This search looks for the thickness of a film with (10-10) faces that gives AlN (wurtzite) a minimum direct gap of 4.06 eV, within 0.01 eV. Each run is a calculation with HSE06@PBE in GPAW. These calculations start from structures relaxed with LDA. The calculations could be run only at 5.4, 10.7, 16.1 and 21.4 Å.

The search begins at 21.4 Å, which gives 4.21 eV. The first result, from an end of the range, was too high. All remaining settings lie on one side of it. The next choice is 10.7 Å. That run returns 4.06 eV. This result is close enough to the target of 4.06 eV. The search is over after two runs.